This page records a search among 8 crystals of space group F-43m that contain platinum for an elastic constant C44 of 66.64 GPa (tolerance 2.00 GPa). Each candidate was calculated individually with r2SCAN as implemented in the unnamed code. The table below gives, for each candidate, the formation energy obtained in earlier calculations.

```json
[
  {"candidate": "GaAgPtRu", "formation energy (eV/atom)": 0.007},
  {"candidate": "TiAgPtRu", "formation energy (eV/atom)": -0.243},
  {"candidate": "Li2InPt", "formation energy (eV/atom)": -0.632},
  {"candidate": "Li2PtSb", "formation energy (eV/atom)": -0.734},
  {"candidate": "TaAgPtRu", "formation energy (eV/atom)": -0.184},
  {"candidate": "Li2CdPt", "formation energy (eV/atom)": -0.485},
  {"candidate": "Li2GaPt", "formation energy (eV/atom)": -0.694},
  {"candidate": "AlAgPtRu", "formation energy (eV/atom)": -0.166}
]
```

Earlier results for crystals of space group F-43m that contain platinum show that those with a higher formation energy mostly have a higher elastic constant C44. This tendency guides the choice of the next candidate. The search begins with Li2PtSb, which gives 62.37 GPa. The next candidate is Li2GaPt, selected for its higher formation energy of -0.694 eV/atom, since the previous value was too low. Its result is 66.12 GPa. This is the crystal that was looked for, and the search concludes after two runs.